The question was which of 12 crystals that contain arsenic has a Young's modulus of 31.40 GPa, within 4.00 GPa. We calculated the Young's modulus for one candidate at a time with MACE-MPA-0 in MACE.

Each candidate's mean nearest-neighbour distance had been calculated earlier. These values are given below.

| candidate | structure | mean nearest-neighbour distance (Å) |
|---|---|---|
| Nb2AsP | Imm2 | 2.549 |
| AlGa4SbAs4 | Cm | 2.499 |
| Ga2BiAs | P3m1 | 2.574 |
| AlInBiAs | P3m1 | 2.669 |
| Ca4As2Se | P-6m2 | 2.822 |
| BaSrCd4As4 | P-3m1 | 2.873 |
| Al3Ga2SbAs4 | R3m | 2.492 |
| AlGaInAs3 | Imm2 | 2.522 |
| In6AsP5 | P3m1 | 2.592 |
| GaB2As2P | P3m1 | 2.074 |
| LiZnAs | half-Heusler | 2.592 |
| Al3AsP2 | P3m1 | 2.390 |

Earlier results had shown that, for crystals that contain arsenic, the mean nearest-neighbour distance and Young's modulus mostly move in opposite directions, a larger mean nearest-neighbour distance going with a lower Young's modulus. This informed the choice.

We started with Ga2BiAs, which gave 44.40 GPa. The value was above the target. We moved to a larger mean nearest-neighbour distance and took In6AsP5 (2.592 Å), which gave 71.21 GPa. Against the rule of thumb, In6AsP5 took the result further from the target. The mean nearest-neighbour distance alone did not decide it, and we continued. Since the result was too high, we chose AlInBiAs, with a larger mean nearest-neighbour distance (2.669 Å). Its result was 29.79 GPa. This was the crystal we were looking for, so the search ended after three runs.